For SrSnO3 (Imma), the biaxial strain in the (100) plane giving a volume per atom of 13.61 Å³ within 0.04 Å³ is sought by calculation (HSE06, VASP). Runs can be set up at -2, -1, 0, +1 and +2 %. Intermediate settings are not possible.

At 0 % the first run gives 13.25 Å³.

So far the value is too low. The next run uses +1 %, chosen because stretching a crystal usually gives it more volume. It gives 13.43 Å³.

Straight-line estimate: +2.0 %. Next run at the nearest available setting, +2 %. Result 13.61 Å³.

That meets the target: at +2 %, 13.61 Å³, after three runs.